**The biaxial strain in the (001) plane at which AlGa2InO6 (Cm) reaches a given minimum direct gap**

The runs below search for the biaxial strain in the (001) plane that gives AlGa2InO6 (Cm) a minimum direct gap of 2.17 eV, allowing 0.01 eV either way. They were done with PBE in GPAW. All crystal structures in this set come from an earlier relaxation with PBEsol. The data set contains runs for 0, +0.5, +1 and +1.5 %, and for no other settings.

The first run, at 0 %, gives 2.41 eV.

The search started at one end of the available settings. That first value is too high, so the remaining candidates all lie on one side, and +0.5 % comes next. Its result is 2.33 eV.

The last two runs define a straight line that meets the target at about +1.50 %. The nearest setting available is +1.5 %, where the calculation gives 2.16 eV.

This is within the tolerance, and the search ends after three runs.